A volume per atom of 18.97 Å³, to within 0.40 Å³, is sought among 14 crystals of space group P4/mmm that contain boron. One candidate at a time is calculated with PBE in the unnamed code. Each candidate is listed with its mean atomic mass, which is known beforehand.

| candidate | mean atomic mass (u) |
|---|---|
| Na2B5 | 14 |
| B2SbP3 | 39 |
| Pd4B | 87 |
| SiBBr | 40 |
| Al3BSb2 | 56 |
| Ga2BAs3 | 63 |
| Sc3BN2 | 29 |
| AlB2P3 | 24 |
| AlBN | 17 |
| AlB2As3 | 46 |
| Hf3B | 137 |
| Cs2BN2 | 61 |
| BAs3 | 59 |
| BN | 12 |

For crystals of space group P4/mmm that contain boron, a larger volume per atom has mostly been found together with a higher mean atomic mass in earlier results, and candidates are chosen on this basis.

The search is begun with BAs3, for which 16.40 Å³ is obtained. As the value lies below the target, Pd4B is selected, having a higher mean atomic mass of 87 u. It gives 18.95 Å³. The target, 18.97 Å³, is met by this crystal, which is therefore the one sought.